# Finding the strain along [100] under uniaxial stress that gives Si7Sn (Cm) a chosen mean nearest-neighbour distance

Using PET-OMAD-S in UPET, I searched for the strain along [100] under uniaxial stress at which Si7Sn (Cm) has a mean nearest-neighbour distance of 2.391 Å, with a tolerance of 0.001 Å. In practice, runs were possible at the following settings and no others: 0, +1.5, +3 and +4.5 %.

At 0 %, the first calculation gives 2.378 Å. It is known that stretching a crystal usually moves its atoms apart. As the result up to this point was too low, this pointed towards +1.5 %, which gave 2.384 Å. A linear estimate from the last two runs puts the target at roughly +3.3 %, so the next run was at +3 %, the closest setting available. It gives 2.388 Å. The last two runs, joined by a straight line, point to about +4.1 %. At +4.5 %, the closest setting to that, the value is 2.392 Å. This is close enough to 2.391 Å to meet the tolerance, and so the search ended.